**What pressure gives TaVO5 (P2_1/m) the change in volume per atom we want?**

We want the pressure at which TaVO5 (P2_1/m) has a change in volume per atom of -2.5 %, to within 0.1 %, and we find it with r2SCAN calculations in VASP 6.6.1. Only 1.5, 3, 4.5 and 6 GPa are available as settings for the runs.

The first run, at 1.5 GPa, gives -0.9 %.

The opening run sat at one end of the range of settings, and its value was too high. With only one direction left to explore, we move to 4.5 GPa, which produces -2.5 %.

That is within the tolerance, so the search ends here after two runs.